HfSi2GeO8 (Imm2): search over pressure for a target minimum direct gap

I am searching for the pressure that brings the minimum direct gap of HfSi2GeO8 (Imm2) to 2.971 eV, within 0.030 eV. Each run is a PBEsol calculation in GPAW 26.7.0. Runs are possible at 0, 5, 10 and 20 GPa and at no other setting.

The first run, at 0 GPa, gives 2.662 eV. My starting point was already at the end of the range, and the result there was too low. That leaves only one direction to go, so the next run was 5 GPa, which gave 2.824 eV. By a straight line through the last two results, the target lies at about 9.5 GPa. I ran the nearest setting, 10 GPa, and got 2.968 eV. That matches 2.971 eV within tolerance. Done.